Question: which of these 15 films with (100) faces reaches a minimum direct gap of 1.10 eV, within 0.10 eV? I answer it by calculating candidates one by one with LDA in VASP. The table below shows the mean nearest-neighbour distance for every candidate, taken from earlier calculations.

| candidate | crystal structure | film | mean nearest-neighbour distance (Å) |
|---|---|---|---|
| Zr2TeSO2(100) | P2_1 | 11.6 Å | 2.2396 |
| Zn4CdSe5(100) | I-4m2 | 6.0 Å | 2.4024 |
| Al3As2P(100) | I-4m2 | 7.9 Å | 2.3775 |
| AlGa3O6(100) | – | 12 Å, Al at the surface | 1.8408 |
| HfO2(100) | – | 9 Å, Hf at the surface | 2.0323 |
| TaAlO4(100) | I-4m2 | 3.8 Å | 1.8445 |
| Al2InSb2As(100) | I-4m2 | 4.3 Å | 2.5388 |
| TaNbO5(100) | Pmn2_1 | 9.5 Å | 1.8857 |
| GaIn2P3(100) | Imm2 | 8.0 Å | 2.3866 |
| LaLuO3(100) | Pnma | 8.8 Å | 2.1577 |
| HfTiO4(100) | P-42_1m | 7.0 Å | 1.8950 |
| Ga3SbAsP(100) | Imm2 | 4.0 Å | 2.3591 |
| GaTlSe2(100) | I4/mcm | 3.9 Å | 2.6043 |
| ZrHfO4(100) | Pmmn | 3.5 Å | 1.9705 |
| Ag2Se(100) | Cmcm | 6.8 Å | 2.5231 |

In earlier results for films with (100) faces, the minimum direct gap is mostly smaller when the mean nearest-neighbour distance is larger. This tells me which candidate to try. My first choice is HfTiO4(100), which gives 2.70 eV. The result is above the target. Next I try Zr2TeSO2(100), whose mean nearest-neighbour distance is larger (2.2396 Å), and obtain 1.19 eV. That matches the target of 1.10 eV within the tolerance, so I stop here.